## ZrCo6SiGe5 (P6mm): matching a target density through the biaxial strain in the (0001) plane

Our goal was a density of 8.9 g/cm³, within 0.1 g/cm³, for ZrCo6SiGe5 (P6mm). The question was which biaxial strain in the (0001) plane gave this, and we found out by calculation with PBEsol in VASP. We restricted ourselves to -3, -1.5, 0, +1.5 and +3 %, because no calculations could be carried out at any other setting.

The first run, at 0 %, gave 8.5 g/cm³. We were too low at this stage. Since stretching a crystal usually lowers its density, we moved to -3 %, on the side that should correct this. That run gave 8.9 g/cm³. That result fell within the tolerance of the target, and we ended the search after two runs.